This study identifies, by calculation, the thickness of a film with (001) faces required for the work function of TiSi2 (Fddd) to equal 3.851 eV within 0.020 eV. All runs use PBEsol as implemented in Quantum ESPRESSO 7.5. The settings considered here are limited to 4.2, 6.4, 8.5 and 10.6 Å.

The first calculation, at 4.2 Å, gives 4.071 eV.

The starting setting lay at the end of the available range and produced a value that was too high. Only settings on one side are thus admissible, and 8.5 Å, tested next, gives 3.788 eV.

The target lies between the results at 4.2 Å and 8.5 Å, so the next run is at 6.4 Å, which yields 3.857 eV.

The target is reproduced within the tolerance, and the search terminates at this point.